Among 12 crystals of space group P-3m1, one is sought whose density lies within 0.20 g/cm³ of 6.76 g/cm³. The density is obtained candidate by candidate from PBE calculations in VASP. The mean atomic mass of each candidate is already known and is listed below.

| candidate | mean atomic mass (u) |
|---|---|
| Ca2S3 | 35 |
| ZrOF2 | 36 |
| Sr2BN | 50 |
| Ti4W | 75 |
| Cu3F2 | 46 |
| ZnAg2S2 | 69 |
| Cd2As3 | 90 |
| Cs2B3 | 60 |
| CsB2P3 | 41 |
| Hf2TiB2 | 85 |
| TaAu2Mo2 | 153 |
| Sn2TeO2 | 79 |

Earlier results for crystals of space group P-3m1 show that those with a higher mean atomic mass mostly have a higher density. This guides the choice of candidate.

Starting with TaAu2Mo2, one obtains 13.40 g/cm³. With the result above the target, Sn2TeO2 follows, having a mean atomic mass of 79 u, which is lower. Its result is 6.76 g/cm³. As the value meets the target of 6.76 g/cm³ within the tolerance, the search ends with this crystal.